Which biaxial strain in the (110) plane gives CoSi2 (fluorite) a Fermi velocity of 7.181 ×10⁵ m/s, to a tolerance of 0.040 ×10⁵ m/s? Runs with PBEsol in GPAW settle the question. Calculations are available at the following settings only: 0, +1, +2 and +3 %.

The initial run is made at +1 % and gives 7.291 ×10⁵ m/s. This is too high, and a single run cannot show which way to move, so a second run is made at 0 %. It gives 7.450 ×10⁵ m/s.

From the last two runs, a linear estimate puts the target at about +1.7 %. At +2 %, the nearest setting to this, the result is 7.091 ×10⁵ m/s. No available setting meets the target. Settings +1 % and +2 % are adjacent and bracket 7.181 ×10⁵ m/s, yet both miss it by more than the tolerance. The nearer result, 7.091 ×10⁵ m/s, comes from +2 %, and a straight line between the two results crosses the target at roughly +1.6 %.